# Search over biaxial strain in the (010) plane for the target maximum atomic spin moment of MnAlIn (Fmmm)

This memo records a search for the biaxial strain in the (010) plane at which MnAlIn (Fmmm) has a maximum atomic spin moment of 1.499 μB, within 0.007 μB, using PBEsol in GPAW 26.7.0. Runs are available only at the following settings: -2.4, -1.6, -0.8 and 0 %.

The search starts at -0.8 %, which gives 1.544 μB. With the value too high and no direction yet known, the next setting is 0 %. Result: 1.600 μB. From a straight line through the two latest results, the target falls at roughly -1.44 %. The closest available setting is -1.6 %. It yields 1.498 μB. The result meets the target of 1.499 μB within tolerance. The search ends after three runs.